# Finding the share of In replaced by Ga at which In4SbP3 (P-43m) reaches a set lattice parameter a

At which share of In replaced by Ga does the lattice parameter a of In4SbP3 (P-43m) reach 5.875 Å, within 0.020 Å? I answer this with LDA calculations in VASP. In this workflow I am limited to the settings 0, 25, 50, 75 and 100 %.

The first run, at 0 %, gives 5.992 Å. Because the first run, at the end of the range, gave a value that was too high, I could only move in one direction. I chose 50 % and obtained 5.776 Å.

A straight line through the last two runs reaches the target at about 27 %. The nearest available setting is 25 %, which gives 5.883 Å. This result is close enough to the target of 5.875 Å, and I end the search after three runs.